**Finding the biaxial strain in the (001) plane that gives ZrHf2CN2 (I4/mmm) the wanted volume per atom**

At what biaxial strain in the (001) plane does ZrHf2CN2 (I4/mmm) reach a volume per atom of 11.98 Å³, within 0.02 Å³? To find out, I run calculations with PBE in VASP. The calculations can be set up at -2.4, -1.6, -0.8 and 0 %, and at no other settings.

At 0 % the result is 12.13 Å³. The value so far is too high. Since stretching a crystal usually gives it more volume, the next run moves to -0.8 %, which gives 11.98 Å³. The result is within the tolerance, so no further runs are needed. The search took two runs in total.